We searched 9 crystals of space group I-4 that contain selenium for a crystal whose lattice parameter c equals 11.7512 Å to within 0.0200 Å, calculating one candidate at a time with HSE06 in VASP 6.6.1. The following table gives the mean atomic mass of each candidate, which was available beforehand.

```
candidate	mean atomic mass (u)
GaInCuAgSe4	83.98
ZnCu2GeSe4	72.62
CdCuAgSiSe4	78.47
CdCu2SnSe4	84.26
Ga4Si2SeS	55.76
Li2AlGaSe4	53.31
Cu2HgSnSe4	95.28
Ga4SiGeSe2	67.19
GaInCu2Se4	78.44
```

Earlier results for crystals of space group I-4 that contain selenium showed that those with a higher mean atomic mass mostly had a larger lattice parameter c. This guided the choice of candidates. The first candidate was Li2AlGaSe4, for which the lattice parameter c came out as 10.8179 Å. As the last result was too low, the search moved to a higher mean atomic mass and took CdCu2SnSe4 (84.26 u), giving 11.7399 Å. This matched the target of 11.7512 Å within the tolerance, so this crystal was the one being looked for.